For TiV3O8 (P2/m), we want the share of V replaced by Ta that gives a mean nearest-neighbour distance of 1.91 Å within 0.01 Å. Calculations with PBEsol in VASP 6.6.1 settle this. Keep in mind that runs can be done only at 0, 33.3, 66.7 and 100 %.

Starting at 100 %, we get 2.00 Å.

Starting from an extreme setting gave a value that is too high. That leaves settings on one side only, and the next run, with 33.3 %, gives 1.93 Å.

From the last two runs, a linear estimate places the target at about 14 %. At 0 %, the nearest available setting, we obtain 1.90 Å.

The result lies within the tolerance, and the search is done after three runs.